Using biaxial strain in the (0001) plane to adjust the volume per atom of Li2TaNbO6 (R3)

Our task is to find the biaxial strain in the (0001) plane that brings the volume per atom of Li2TaNbO6 (R3) to 10.224 Å³, within 0.020 Å³. Each trial is a calculation with PBEsol, run in Quantum ESPRESSO. Only a fixed set of settings can be run: -1.6, -0.8, 0, +0.8 and +1.6 %.

The search begins at +0.8 %, and this run gives 10.569 Å³. Here the result is too high. Since stretching a crystal usually gives it more volume, we can tell where to look rather than guess. The next run uses 0 %, and it yields 10.451 Å³.

From the last two points, a straight line predicts the target at roughly -1.54 %. At -1.6 %, the nearest available setting, we get 10.220 Å³. That value is near enough to the target, so we stop after three runs.

The following table sums up the runs. They are listed in the same order as they were performed.

| strain (%) | volume per atom (Å³) |
|---|---|
| 0.8 | 10.569 |
| 0 | 10.451 |
| -1.6 | 10.220 |